Our question concerns TaAs (I4_1md): what pressure brings its entropy at 298 K to 28.2 J/(K·mol of atoms), give or take 0.1 J/(K·mol of atoms)? To find out, we run PBEsol calculations in VASP 6.6.1. Keep in mind that runs are available only at 0, 4, 8 and 12 GPa, so the answer has to be one of these values.

We begin with a run at 4 GPa, which gives 29.4 J/(K·mol of atoms). Because the result is too high and a single run says nothing about the direction, we add a run at 12 GPa. The result is 28.2 J/(K·mol of atoms). The result is within the accepted tolerance, so we can stop.